The question is which biaxial strain in the (001) plane brings the strain normal to the plane of Co4RuSi10 (I4/mmm) to 2.91 %, within 0.30 %. It is answered by PET-OMat-S calculations carried out with UPET. Runs are available at -2, -1, +1 and +2 % and at no intermediate or further settings.

At -1 %, the first calculation gives 1.38 %. Because a crystal that is stretched in a plane usually gets thinner across it, a value that is too low indicates which side to search. The next setting was -2 %, and the result was 3.00 %. This is within the tolerance, so the search ends after two runs. An interpolation between the runs gives about -1.94 % for exactly 2.91 %.